Among 11 crystals that contain barium, we seek one with a band gap of 1.3 eV within 0.1 eV. The calculations use PBE as implemented in GPAW 26.7.0, one candidate at a time. We used structures relaxed previously with PBEsol.

Each candidate is listed with its known mean atomic mass.

\begin{tabular}{lrr}
\hline
candidate & structure & mean atomic mass (u) \\
\hline
BaTiO3 & cubic perovskite & 46.6 \\
BaFeTeS & Pmm2 & 88.2 \\
BaSrZrHfO6 & F-43m & 59.1 \\
BaTiPCl & R3m & 62.9 \\
BaSrCdAs2 & P3m1 & 97.4 \\
BaSrTiSnO6 & P4mm & 48.8 \\
Ba2TaBiS6 & Fm-3m & 85.7 \\
Ba2PbO4 & Pbam & 78.0 \\
BaNiAgP2 & I-4m2 & 73.2 \\
Ba2TiO4 & I4/mmm & 55.2 \\
BaLiTeF & P4/nmm & 72.7 \\
\hline
\end{tabular}

Among crystals that contain barium, those with a higher mean atomic mass mostly have a smaller band gap, according to earlier results. The search uses this trend.

The first candidate is BaFeTeS. Its band gap comes out as 0.0 eV. The result is too low. We therefore pick a crystal with a lower mean atomic mass: BaLiTeF, at 72.7 u. It gives 2.6 eV. We draw a straight line through the last two results. It places the target near a mean atomic mass of 80.5 u. The nearest remaining candidate, Ba2PbO4 at 78.0 u, gives 1.3 eV. It matches 1.3 eV within the tolerance. The search ends after three runs.